Target: a minimum direct gap of 2.02 eV for TiSnO3 (Amm2), within 0.02 eV. Variable: pressure. Method: PBE in SIESTA. The set of possible settings is fixed. It consists of 0, 2.5, 5 and 10 GPa.

Start at 2.5 GPa. Result: 1.97 eV. The result is below the target. To find the direction, a second run is made at 0 GPa. Result: 2.03 eV. The target was 2.02 eV. This result is within the tolerance, so the search ends. By interpolation, the value would be exactly 2.02 eV at about 0.42 GPa.